Which of the crystals of space group P4_12_12 has the wanted band gap

Which of these 14 crystals of space group P4_12_12 has a band gap of 4.66 eV, within 0.20 eV? We find out by calculating one candidate after another with r2SCAN in VASP. For every candidate, the volume per atom is available from earlier calculations. They are listed below.

```
candidate  volume per atom (Å³)
GeSe2                      27.9
SiO2                       14.4
TiO2                       24.3
CdP4                       20.6
TeO2                       14.9
GeS2                       23.9
LiAlO2                     10.4
GeTe2                      35.1
ZnP4                       18.2
GeO2                       14.7
CO2                         7.5
LiScO2                     12.9
PbH2                       17.3
PbF2                       17.6
```

For crystals of space group P4_12_12, earlier results point one way: a larger volume per atom mostly comes with a smaller band gap. The choice of candidate follows this. The first crystal calculated is TiO2. Result: 3.76 eV. Below target. Next is CdP4, with a smaller volume per atom of 20.6 Å³. Result: 1.35 eV. That is further off, although the volume per atom of CdP4 pointed the other way. So the volume per atom is only a guide. The search continues. Since that is too low, we pick a crystal with a smaller volume per atom, namely LiAlO2 at 10.4 Å³. It gives 5.54 eV. Linear estimate from the last two results: a volume per atom of about 12.5 Å³. The closest remaining candidate is LiScO2 (12.9 Å³). Result: 4.84 eV. So this is the crystal we were looking for.